For ScAlGa2N4 (R3m), the biaxial strain in the (0001) plane that gives a volume per atom of 9.81 Å³, within 0.02 Å³, is sought with PET-MAD-S 1.6 calculations in UPET 0.3.1. Only the settings -0.8, 0, +0.8 and +1.6 % are available for runs.

Starting at 0 % gives 9.56 Å³. The value so far is too low. Since stretching a crystal usually gives it more volume, the next run uses +0.8 %, which gives 9.69 Å³. A straight line through the last two runs reaches the target at about +1.54 %. The nearest available setting, +1.6 %, gives 9.82 Å³. The result lies within tolerance, and the search is complete after three runs.

Run log, in the order the calculations were made:

| strain (%) | volume per atom (Å³) |
|---|---|
| 0 | 9.56 |
| 0.8 | 9.69 |
| 1.6 | 9.82 |